Tuning the mean nearest-neighbour distance of MnBr2 (C2/m) by pressure

Calculations with rev-vdW-DF2 in VASP are used to find the pressure that brings the mean nearest-neighbour distance of MnBr2 (C2/m) to 2.67 Å, within 0.01 Å. Calculations can be done at 0, 1.5, 3 and 4.5 GPa and at no other setting.

The first run, at 1.5 GPa, gives 2.65 Å. It is known that pressure usually brings the atoms closer together. With the current value too low, the search continues at 0 GPa, which yields 2.67 Å. The result lies close enough to 2.67 Å, so the search stops after two runs.